The task is to determine the pressure at which the density of MgGe2PbO5 (P3m1) reaches 5.73 g/cm³, within 0.01 g/cm³. This is addressed by calculations with rVV10 in the unnamed plane-wave code. Calculations are available only at the following settings: 0, 0.5, 1, 1.5 and 2 GPa.

The search begins at 0 GPa, which gives 5.58 g/cm³.

The value so far is too low. Since pressure raises the density, the next run uses 0.5 GPa, which gives 5.66 g/cm³.

Using a linear estimate from the last two runs, the target lies at about 0.94 GPa. The nearest available setting, 1 GPa, gives 5.73 g/cm³.

This is within the tolerance of the target, and the search ends.